**A screen of crystals that contain antimony for a chosen elastic constant C11**

We search 12 crystals that contain antimony for one with an elastic constant C11 of 280.78 GPa to within 9.00 GPa, running SevenNet-0 calculations in SevenNet 0.13.0 one candidate at a time.

The table below lists the mean nearest-neighbour distance for every candidate, taken from earlier calculations.

```
candidate           mean nearest-neighbour distance (Å)
Al2Ga5Sb4As3 (R3m)                               2.5558
LiYRhSb (F-43m)                                  2.8883
InSb (wurtzite)                                  2.8736
CdSiSbN (P3m1)                                   2.0686
In7Sb2P5 (R3m)                                   2.6088
CoCuSbP (P3m1)                                   2.3518
VSbO4 (I-4m2)                                    2.0080
AlGaSbAs (P3m1)                                  2.5327
CsSb2Se6 (Fd-3m)                                 2.8109
In3SbO6 (R3)                                     2.1779
Ga7Sb2P5 (R3m)                                   2.4033
Na2NbSbO6 (Fm-3m)                                2.1555
```

In earlier results for crystals that contain antimony, mean nearest-neighbour distance and elastic constant C11 mostly move in opposite directions: a larger mean nearest-neighbour distance tends to mean a lower elastic constant C11.

The search begins with Al2Ga5Sb4As3, which gives 74.49 GPa.

The value falls short, so we look for a smaller mean nearest-neighbour distance. VSbO4 has 2.0080 Å and gives 281.57 GPa.

This is close enough, so the search ends with this crystal after two runs.